The transverse strain of Ga4SnSe7 (Pc) as a function of strain along [001] under uniaxial stress: search for the target value

The strain along [001] under uniaxial stress at which the transverse strain of Ga4SnSe7 (Pc) reaches -0.219 % within 0.020 % is sought. It is determined by PBEsol calculations with VASP 6.6.1. Calculations can be carried out only at -1, -0.5, +0.5 and +1 %.

The calculation at -0.5 % yields 0.117 %. It is known that a crystal that is stretched in one direction usually shrinks across it. With the current value too high, +0.5 % was therefore chosen next, and -0.112 % was obtained. From a straight line through the last two results, the target is expected at about +0.97 %. The run at +1 %, the nearest possible, gives -0.224 %. This result lies within the tolerance of the target value, so no further runs were made.